## Choice of a crystal among crystals that contain sodium by minimum direct gap

The task is to find, among 13 crystals that contain sodium, one with a minimum direct gap of 3.664 eV within 0.100 eV. Candidates are calculated one by one with GLLB-SC in GPAW 26.7.0. The geometries used here had been relaxed with LDA.

For each candidate, the mean atomic mass is already available:

| candidate | structure | mean atomic mass (u) |
|---|---|---|
| RbNaPb2Cl6 | P4/mmm | 73.6 |
| NaNbO3 | cubic perovskite | 32.8 |
| NaAg2PS4 | I-42m | 49.7 |
| NaNbO3 | Pna2_1 | 32.8 |
| NaNbO3 | R3c | 32.8 |
| NaLiTaVO6 | R3 | 35.8 |
| NaBiS2 | I4_1/amd | 74.0 |
| NaNbO3 | P4/mbm | 32.8 |
| NaNbO3 | Pnma | 32.8 |
| NaYF4 | R-3m | 31.3 |
| Na3ClO | Pm-3m | 24.1 |
| NaTi2BiO6 | P4mm | 42.4 |
| Na4Br2O | I4/mmm | 38.3 |

Among crystals that contain sodium, a higher mean atomic mass has mostly gone with a smaller minimum direct gap in earlier results, and the search uses this as a guide.

First comes NaBiS2. Its minimum direct gap is 1.628 eV.

This is too low, so the next candidate has a lower mean atomic mass: NaAg2PS4, at 49.7 u. It gives 3.665 eV.

The result lies within the tolerance, so this crystal is the one sought. The search took two runs.